# Data on Si2Sn (Imma): thickness of a hydrogen-capped film with (110) faces and the resulting band gap

This section records a search for the thickness of a hydrogen-capped film with (110) faces that brings the band gap of Si2Sn (Imma) to 1.520 eV, with a tolerance of 0.090 eV. All runs use PBE in VASP 6.6.1. Calculations are available only at the following settings: 3.9, 5.8, 7.7 and 9.7 Å.

A first calculation at 5.8 Å gives 2.146 eV. That exceeds the target, but one point alone does not indicate which way to go. A second run at 3.9 Å gives 2.986 eV. The step went the wrong way. A run on the other side, at 7.7 Å, yields 1.518 eV. That is close enough to 1.520 eV, and no further runs are made. In total three runs were needed.